### Biaxial strain in the (11-20) plane as a handle on the strain normal to the plane of Ba3CaRu2O9 (P-3m1)

I looked for the biaxial strain in the (11-20) plane that brings the strain normal to the plane of Ba3CaRu2O9 (P-3m1) to -1.57 %, within 0.20 %, using PBEsol in VASP. For reference, the setup only allows runs at -2, -1, +1 and +2 %.

I started at -2 % and got 1.82 %. The current value is too high, and a crystal that is stretched in a plane usually gets thinner across it. That makes -1 % the sensible next step. It gave 0.91 %.

The linear estimate from the last two runs is about +1.7 %. I used the nearest available setting, +2 %, and got -1.71 %. Good enough, as it's inside the tolerance, and the search ends there.